# Finding the right pressure for a target Fermi velocity of CoPd3 (P4/mmm)

At what pressure is the Fermi velocity of CoPd3 (P4/mmm) equal to 3.77 ×10⁵ m/s, within 0.02 ×10⁵ m/s? We settle this with r2SCAN calculations in VASP 6.6.1. The crystal structures had been relaxed beforehand, using PBEsol. Only the settings 0, 4, 8 and 16 GPa can actually be computed here.

Starting at 0 GPa, we obtain 3.71 ×10⁵ m/s. We started at the edge of the range and landed too low. From here the search can only go one way, so we try 8 GPa. This gives 4.50 ×10⁵ m/s. Between 0 GPa and 8 GPa lies the answer, so we go to 4 GPa next. The result is 3.77 ×10⁵ m/s. This is within the tolerance, and no further runs are needed.